Among 11 crystals that contain potassium, we look for one with a mean nearest-neighbour distance of 2.61 Å, within 0.04 Å, calculating each candidate separately with PBE in VASP 6.6.1.

The table below lists the mean atomic mass of each candidate, which is already known.

| candidate | structure | mean atomic mass (u) |
|---|---|---|
| KHf2BiS6 | P4/mmm | 79.74 |
| KNi2PBr | I4mm | 53.47 |
| K2BaSi4 | Ima2 | 46.84 |
| K3NaTe2 | P-4m2 | 65.91 |
| K2NaNb3S9 | P3m1 | 44.56 |
| KYMn2O6 | P-6m2 | 33.39 |
| Rb3KSeS4 | R3m | 55.86 |
| KZnSb | P-6m2 | 75.41 |
| KNaTa2O6 | P4/mmm | 52.00 |
| KBiO2 | C2/c | 70.02 |
| Cs2KScV2O8 | P3m1 | 41.41 |

Within crystals that contain potassium, those with a higher mean atomic mass have mostly shown a larger mean nearest-neighbour distance in earlier results, and this guides the search.

For K3NaTe2, the first candidate, the calculated mean nearest-neighbour distance is 3.46 Å.

Since the value is too high, we turn to KYMn2O6, with a lower mean atomic mass of 33.39 u. The result is 2.06 Å.

A linear estimate from the last two results places the target near a mean atomic mass of 46.17 u. The closest remaining candidate is K2BaSi4 (46.84 u), which yields 2.81 Å.

Next comes K2NaNb3S9, whose mean atomic mass of 44.56 u is closest to the linear estimate of 43.25 u. Its result is 2.49 Å.

No match was found. The expected mean atomic mass lies between 44.56 u and 46.84 u, based on the results collected and on the rule that steered the search. None of the candidates not yet tried falls inside this interval. The one that came closest was K2NaNb3S9, with 2.49 Å.